**Selecting one of the films with (100) faces by its minimum direct gap**

Among 10 films with (100) faces, one is sought whose minimum direct gap lies within 0.100 eV of 1.702 eV. Each candidate is calculated in turn with r2SCAN+rVV10 in the unnamed plane-wave code. The candidates and their mean nearest-neighbour distance, as obtained in earlier calculations, are set out below.

| candidate | crystal structure | film | mean nearest-neighbour distance (Å) |
|---|---|---|---|
| ZrTi3O8(100) | Cmmm | 9.9 Å | 1.8944 |
| Li3PS4(100) | I-42m | 13.9 Å | 2.1650 |
| HfTiO4(100) | C2/m | 15.4 Å | 1.9403 |
| InTlS2(100) | I4/mcm | 3.9 Å | 2.6702 |
| BeCdSn2P4(100) | I-4 | 14.2 Å | 2.3130 |
| Bi2SO2(100) | Pnnm | 5.7 Å | 2.2785 |
| WO3(100) | P4/ncc | 10.5 Å | 1.7771 |
| InAgS2(100) | Pna2_1 | 10.5 Å | 2.4358 |
| Sr3SiO(100) | Pnma | 10.6 Å | 2.6307 |
| BeO(100) | P4_2/mnm | 11.5 Å | 1.5779 |

Earlier results for films with (100) faces show that those with a larger mean nearest-neighbour distance mostly have a smaller minimum direct gap. This guides the choice of candidates.

1. WO3(100) is calculated first, giving a minimum direct gap of 1.849 eV.
2. Since the value lies above the target, ZrTi3O8(100) is chosen for its larger mean nearest-neighbour distance of 1.8944 Å. Its result is 1.917 eV.
3. Deviation from the rule for ZrTi3O8(100): result further from target. The mean nearest-neighbour distance is not all that counts. Search continued. Since the value lies above the target, Li3PS4(100) is chosen for its larger mean nearest-neighbour distance of 2.1650 Å. Its result is 2.517 eV.
4. The outcome for Li3PS4(100) runs counter to the expected tendency. Clearly more than the mean nearest-neighbour distance matters here. The search is continued. Since the value lies above the target, BeCdSn2P4(100) is chosen for its larger mean nearest-neighbour distance of 2.3130 Å. Its result is 0.310 eV.
5. Estimate (straight line through the last two results): mean nearest-neighbour distance about 2.2197 Å. Nearest remaining: Bi2SO2(100) (2.2785 Å). Result: 1.725 eV.

The crystal sought has thus been found, and the search is complete.